### Crystals that contain molybdenum: screening by density

This entry searches 9 crystals that contain molybdenum for a density of 12.20 g/cm³ within 0.20 g/cm³. Each candidate is calculated in turn with PBEsol in the unnamed plane-wave code. The mean atomic mass is already known for each candidate:

| candidate | structure | mean atomic mass (u) |
|---|---|---|
| CrWMoTeO12 | P4 | 40.7 |
| GaMo4Se4S4 | Cm | 69.0 |
| WMoSi2Ge2 | P4mm | 80.2 |
| TaNbMo2 | P4/mmm | 116.4 |
| TaMo3N4 | C2/m | 65.6 |
| MoSi | WC type | 62.0 |
| Ta2ZnMo | Heusler | 130.8 |
| WMoO4 | P-42_1m | 57.3 |
| Nb2Mo | P-3m1 | 93.9 |

The candidates are crystals that contain molybdenum. Earlier results for crystals that contain molybdenum indicate that a higher mean atomic mass mostly comes with a higher density, and this guides which candidate is tried.

1. The first candidate is GaMo4Se4S4, with a density of 6.21 g/cm³.
2. The next candidate, Ta2ZnMo, has a higher mean atomic mass of 130.8 u and gives 13.49 g/cm³.
3. By linear estimate from the last two results, the target lies near a mean atomic mass of 119.8 u. The closest remaining candidate, TaNbMo2 at 116.4 u, gives 11.86 g/cm³.

Search result: none. The expected mean atomic mass lies between 116.4 u and 130.8 u, according to the search rule and the values computed so far. None of the untried candidates has a mean atomic mass in this range. The closest value, 11.86 g/cm³, belongs to TaNbMo2.